Tuning the band gap of MgGa2O4 (spinel) by biaxial strain in the (001) plane

Question: at which biaxial strain in the (001) plane does the band gap of MgGa2O4 (spinel) reach 5.60 eV, within 0.02 eV? Calculations with PBE0@PBE in GPAW 26.7.0 answer it. The geometries come from an earlier relaxation with LDA. Runs can be made only at 0, +1.5, +3 and +4.5 %. Settings in between cannot be run.

The search begins at 0 %, with a result of 6.02 eV. The first run used a setting at one end of the range. Its result was too high. Only settings on one side remain. The next run uses +3 % and gives 5.73 eV. By a linear estimate the target lies near +4.3 %. The nearest setting available is +4.5 %. Result: 5.59 eV. The target was 5.60 eV. This result is within the tolerance, so the search ends.